To find the biaxial strain in the (001) plane at which GaIn3N4 (Pm) has a density of 6.65 g/cm³ (within 0.02 g/cm³), I ran a series of PET-MAD-S 1.6 calculations with UPET 0.3.1. The calculations can only be done at -1, 0, +1 and +2 %, not at values in between.

Starting at -1 %, the calculation yields 6.84 g/cm³.

The value so far is too high, and since stretching a crystal usually lowers its density, the next setting to try is +1 %, which gives 6.68 g/cm³.

Continuing in the same direction to +2 %, since the previous step did not go far enough, gives 6.60 g/cm³.

The target of 6.65 g/cm³ lies between the results for +1 % and +2 %, which are neighbouring settings, but neither result is within the tolerance. The closest is +1 % at 6.68 g/cm³, and a straight line between the two results would reach the target at about +1.4 %.